### A target band gap among crystals of space group C2

Calculations with r2SCAN in GPAW 26.7.0 are made, candidate by candidate, to find which of 14 crystals of space group C2 reaches a band gap of 4.747 eV within 0.200 eV.

Listed below is the formation energy of every candidate, as known from earlier calculations.

| candidate | formation energy (eV/atom) |
|---|---|
| Hf3Si3As8 | -0.329 |
| HfTiSi2Ge2 | -0.419 |
| W3Mo5 | 0.001 |
| CsRb3Ga4S8 | -1.235 |
| ZrHfTi2Nb2N6 | -1.652 |
| Si3Ge5Pb2 | 0.131 |
| Al2B3As5 | -0.161 |
| LuScSi2O7 | -3.420 |
| Ti2TaAl2W3 | -0.145 |
| Hg2GeSnAs2P2 | -0.021 |
| CdHgAs2P2 | -0.056 |
| YScSi2O7 | -3.439 |
| SiGeS2O2 | -1.386 |
| AlGaInSbAs2 | -0.375 |

For crystals of space group C2, earlier results indicate that the band gap is mostly smaller where the formation energy is higher. Candidates are chosen accordingly.

Calculation of the first candidate, W3Mo5, yields 0.000 eV. With the result too low, LuScSi2O7 is calculated next, as its formation energy of -3.420 eV/atom is lower. The value obtained is 5.296 eV. With the result too high, ZrHfTi2Nb2N6 is calculated next, as its formation energy of -1.652 eV/atom is higher. The value obtained is 0.000 eV. For the target of 4.747 eV, the formation energy of the wanted crystal is placed between -3.420 eV/atom and -1.652 eV/atom by the results so far and the search rule. No remaining candidate was found in this range. Of the three runs made, the closest result was given by LuScSi2O7, at 5.296 eV.